# Finding the share of Ga replaced by Al that gives Ga4Sb3P (P-43m) a chosen formation energy

For Ga4Sb3P (P-43m), we search for the share of Ga replaced by Al that brings the formation energy to −0.316 eV/atom, allowing a deviation of 0.004 eV/atom. All runs use r2SCAN in VASP 6.6.1. Only the following settings are available for runs: 0, 25, 50, 75 and 100 %.

At 100 %, the starting point, the result is −0.326 eV/atom. An initial calculation at the limit of the range gave a value below the target. Only settings in one direction are therefore left, and 75 % follows with −0.305 eV/atom. No setting meets the target of −0.316 eV/atom. Its value lies between the results for the neighbouring settings 75 % and 100 %, but both miss the tolerance. The nearer one is 100 %, which gives −0.326 eV/atom. Interpolating linearly between them, the target would be reached at about 88 %.